Screening films with (010) faces that contain sulfur for a target surface energy

In this exercise, we search 14 films with (010) faces that contain sulfur for one with a surface energy of 0.379 J/m², to within 0.010 J/m². Each candidate is calculated separately with PET-MAD-S 1.6 in UPET.

The following table shows the mean nearest-neighbour distance for all candidates, known from earlier calculations.

| candidate | crystal structure | film | mean nearest-neighbour distance (Å) |
|---|---|---|---|
| TiVS2(010) | Pmc2_1 | 11.6 Å | 2.3411 |
| CuSbS2(010) | Pnma | 5.7 Å | 2.2800 |
| Hg3SeS2(010) | Cm | 6.3 Å | 2.5348 |
| Li2LuBiS4(010) | C2/m | 3.8 Å | 2.4084 |
| Ga2SeS2(010) | Cc | 6.6 Å | 2.2746 |
| Na2SO4(010) | Fddd | 4.9 Å | 1.7250 |
| Cs2RbKS6(010) | Cm | 7.6 Å | 2.5553 |
| ZnCd2SeS2(010) | Imm2 | 18.2 Å | 2.4113 |
| Cd5Se2S3(010) | Cm | 4.3 Å | 2.4848 |
| NaBiS2(010) | Fdd2 | 8.7 Å | 2.6540 |
| Cs2Rb2Se3S3(010) | Cm | 15.9 Å | 2.7051 |
| Ge2SnTe2S(010) | Cm | 8.4 Å | 2.6052 |
| AgBiS(010) | Pnma | 8.8 Å | 2.4864 |
| CuAsS(010) | Pnma | 7.7 Å | 2.2419 |

Earlier results tell us something useful here: among films with (010) faces that contain sulfur, the surface energy is mostly lower when the mean nearest-neighbour distance is larger. The choice of candidates follows this trend.

For Ga2SeS2(010), our first candidate, the calculation gives 0.403 J/m². Too high. Next is CuSbS2(010), whose mean nearest-neighbour distance is larger, at 2.2800 Å. Its result is 0.373 J/m². That meets the target of 0.379 J/m² within the tolerance, so this is the crystal we wanted.